It is asked at which pressure the lattice parameter a of KBiO2 (R-3m) reaches 3.5094 Å, within 0.0090 Å. The question is answered by calculations with PET-MAD-S 1.6 in UPET. The settings open to calculation are restricted to 0, 5, 10 and 15 GPa.

The first run, at 5 GPa, gives 3.5363 Å. Because the current result is too high and pressure usually shortens the lattice parameters, the search proceeds to 10 GPa. The value found there is 3.4916 Å. Between 5 GPa and 10 GPa, which are adjacent among the available settings, the result passes through the target of 3.5094 Å. Neither setting, however, gives a value within the tolerance. The nearest value, 3.4916 Å, is found at 10 GPa, and a straight line between the two results meets the target at about 8.0 GPa.